# Matching a required in-plane Young's modulus within a set of single layers

Search over 14 single layers for an in-plane Young's modulus of 110.0 N/m, to within 5.0 N/m. Calculations: PET-MAD-S 1.6 in UPET, one crystal at a time.

Earlier calculations already give the mean nearest-neighbour distance of every candidate. Listed below.

```
candidate	mean nearest-neighbour distance (Å)
Ga2In2TeSe3	2.5858
NiO	1.8805
Hf4BrN4Cl3	2.2944
ZrS3	2.3359
WMoSe4	2.5271
WSe2	2.5354
Mg3Br5Cl	2.6092
WO2	2.0430
CuBr	2.4802
ZnHgBr4	2.6624
ZnCl2	2.4639
GeSnTe4	2.8652
Mo3Se2S4	2.4347
ZrS2	2.5718
```

In earlier results for single layers, a lower in-plane Young's modulus was mostly found together with a larger mean nearest-neighbour distance. This steers the choice. Began with Hf4BrN4Cl3 and got 138.8 N/m. Going to a larger mean nearest-neighbour distance because the value is too high: Mo3Se2S4, mean nearest-neighbour distance 2.4347 Å, result 114.6 N/m. This is the crystal sought (target 110.0 N/m). Search stopped after two runs.